The question is at which pressure the mean nearest-neighbour distance of La (P6_3/mmc) reaches 3.5968 Å, within 0.0040 Å. I answered it with PBEsol calculations in the unnamed code. The settings available are 0, 0.5, 1, 1.5 and 2 GPa. No other values can be run.

Starting at 0 GPa, the run gives 3.6193 Å.
The value so far is too high. Since pressure usually brings the atoms closer together, the next setting to try is 1 GPa, and that gives 3.5770 Å.
Fitting a straight line to the last two runs suggests 0.53 GPa. The closest setting on offer is 0.5 GPa, and the result is 3.5976 Å.
That is within the tolerance, so the search stops here.